At which strain along [0001] under uniaxial stress does the band gap of BaPbSO (R3m) come to 2.590 eV? The tolerance is 0.008 eV. Runs are done with LAK in VASP. Geometry relaxation was done separately, using PBE. The choice is limited to -2, -1, 0, +1 and +2 %. Runs at other settings are not possible.

First setting 0 %. The value comes out as 2.560 eV. This is too low. One run does not show which way to go, so a second run is made at +2 %. It gives 2.622 eV. By a straight line through the last two results, the target lies near +1.0 %. +1 % is the closest setting available. It yields 2.591 eV. The value is within the tolerance. The target was 2.590 eV. Runs made: three runs.